The aim here is to find the pressure at which CuGe3Te4 (Cmmm) has a density of 7.070 g/cm³, give or take 0.040 g/cm³, using calculations with PBE in VASP 6.6.1. Any answer has to come from a short list, since runs are available at 0, 2, 4, 6 and 8 GPa and nowhere in between.

We begin at 0 GPa, which yields 6.533 g/cm³. So far the value is too low. Since pressure raises the density, the next setting to try is 4 GPa, which gives 6.970 g/cm³. The change was in the right direction, though too small. Pushing on to 6 GPa gives 7.158 g/cm³. No setting meets the target of 7.070 g/cm³. It lies between the values for the adjacent settings 4 GPa and 6 GPa, and both fall outside the tolerance. 6 GPa comes closest, with 7.158 g/cm³. A simple linear interpolation puts the crossing point at around 5.1 GPa.